# Setting the lattice parameter a of Cs2AgBiF6 (Fm-3m) by varying the share of Cs replaced by Rb

Using GPAW 26.7.0 with PBEsol, runs at several settings were made to find the share of Cs replaced by Rb at which the lattice parameter a of Cs2AgBiF6 (Fm-3m) is 6.5688 Å, within 0.0030 Å. Only the settings 0, 25, 50, 75 and 100 % were available for the runs.

The first run, at 100 %, gives 6.5260 Å.
A value below the target was obtained in the first run, which used a setting at one end of the range. The search is therefore continued on the one remaining side, with 75 %. The result is 6.5397 Å.
According to a straight line through the last two points, the target lies at about 22 %. The nearest setting that can be used is 25 %, which gives 6.5700 Å.
This meets the target of 6.5688 Å within the tolerance, which brought the search to an end.